## Choosing the share of Zn replaced by Cd for a set lattice parameter c in MgZn2O3 (Cm)

At which share of Zn replaced by Cd does the lattice parameter c of MgZn2O3 (Cm) reach 8.0034 Å, within 0.0300 Å? Calculations with PBEsol in VASP answer this. Results can be obtained at 0, 25, 50, 75 and 100 % only.

At 100 %, the first calculation gives 8.2731 Å. The first run used a setting at one end of the range. Its value was too high. Only settings on one side remain. The next run uses 75 %. It gives 8.0103 Å. This is within the tolerance. The search ends.